What strain along [010] under uniaxial stress brings WMoO4 (Cmmm) to the wanted maximum zone-centre phonon frequency without LO shift

At which strain along [010] under uniaxial stress does the maximum zone-centre phonon frequency without LO shift of WMoO4 (Cmmm) reach 705.4 cm⁻¹, within 0.4 cm⁻¹? Calculations with PBE in the unnamed plane-wave code answer this. The available settings are -1.5, -0.75, 0, +0.75 and +1.5 %, and no other values can be run.

The search begins with a run at 0 %, which gives 698.2 cm⁻¹. Since the result is too low and one point alone does not give a direction, a second run follows at +1.5 %. The result is 697.2 cm⁻¹. Since the result moved away from the target, the next setting is −0.75 %, in the opposite direction. It gives 700.0 cm⁻¹. The direction was right, the step too short. A run at −1.5 %, further in the same direction, gives 705.5 cm⁻¹. The search is therefore complete after four runs, with the result within the tolerance.